**Biaxial strain in the (001) plane as a means of setting the density of Si5GeN8 (Pm)**

At which biaxial strain in the (001) plane does the density of Si5GeN8 (Pm) come to 3.392 g/cm³, within 0.006 g/cm³? This question is addressed by PBE calculations performed with VASP 6.6.1. The search is restricted to the discrete settings 0, +1, +2 and +3 %.

At 0 %, the first run returns 3.523 g/cm³. The result to date is too high. It is established that stretching a crystal usually lowers its density, so the search continues with +2 %, for which a value of 3.436 g/cm³ is obtained. From a linear estimate through the last two points, the target should lie at roughly +3.0 %. At +3 %, the closest available setting, we obtain 3.394 g/cm³. This value meets the target within the tolerance, and no further calculations are required.